Lattice parameter c of ZrTaB2 (R-3m) as a function of share of B replaced by Cl

The task is to determine the share of B replaced by Cl at which the lattice parameter c of ZrTaB2 (R-3m) reaches 16.5844 Å, within 0.0070 Å. This is addressed by calculations with PET-OMat-S in UPET. Calculations are available only at the following settings: 0, 7.14, 12.5 and 25 %.

The starting point is 12.5 %. The result there is 16.6641 Å. The value is too high, and one run alone does not indicate the direction of change. A second run at 7.14 % gives 16.6000 Å. The last step went in the right direction but not far enough. The next run, at 0 %, gives 16.5654 Å. The neighbouring settings 0 % and 7.14 % give results on either side of 16.5844 Å, and both miss the tolerance. The best available setting is therefore 7.14 %, with 16.6000 Å. On a straight line between the two results, the target corresponds to about 3.9 %.